Selection of a crystal by band gap from crystals that contain indium

The target was a band gap of 2.132 eV, within 0.070 eV, among 14 crystals that contain indium. Calculations used r2SCAN in the unnamed plane-wave code, one candidate at a time.

Values of formation energy for all candidates were available from earlier calculations and are tabulated below.

```
candidate      structure  formation energy (eV/atom)
LuGaIn2O6          P-6m2                      -2.300
InPt5Pb           P4/mmm                      -0.275
InAuS3              C2/c                      -0.352
Sc4Al2GaInN8        P2/m                      -1.337
La3InO             Pm-3m                      -1.598
Ga6In2As5N3           Pm                      -0.222
Al2Ga2InSb4As         C2                      -0.270
InAuPdSn            P3m1                      -0.370
Al3In3Sb2AsP3       Amm2                      -0.400
In3Sb2As            Imm2                      -0.278
Al10GaInAs12        Amm2                      -0.592
AlIn4Sb5             R3m                      -0.235
InSbTe4             Cmmm                       0.071
AlGa2InSbAs3          Pm                      -0.391
```

Earlier results for crystals that contain indium showed that those with a higher formation energy mostly had a smaller band gap. This trend guided the choice of candidates.

Candidate 1, InPt5Pb, gave a band gap of 0.000 eV. Since the value fell short of the target, LuGaIn2O6 was chosen for its lower formation energy of -2.300 eV/atom. Its result was 2.083 eV. With this result inside the tolerance, the crystal was identified and no further candidates were examined. The search used two runs.